For Sc3AlIn2N6 (C2/m), which biaxial strain in the (001) plane brings the density to 5.829 g/cm³? We accept a result within 0.020 g/cm³. Calculations are done with PBE, using Quantum ESPRESSO. Runs are possible only at -1.5, 0, +1.5 and +3 %.

At 0 %, the first run gives 5.701 g/cm³.

So far the value is too low. Physics helps here: stretching a crystal usually lowers its density. The next run therefore uses −1.5 % and gives 5.824 g/cm³.

The tolerance is met, and no further run is needed.